AgCl (rock salt): band gap as a function of thickness of a film with (001) faces

The question is at which thickness of a film with (001) faces the band gap of AgCl (rock salt) reaches 1.148 eV, within 0.020 eV. Calculations with LDA in GPAW answer it. These calculations start from structures relaxed with r2SCAN. Only the settings 5.5, 11.1, 16.6 and 22.2 Å are available for runs.

The first run, at 16.6 Å, gives 0.719 eV. The value is too low. One run gives no direction. The second run, at 5.5 Å, yields 1.139 eV. This lies within the tolerance, and the search ends.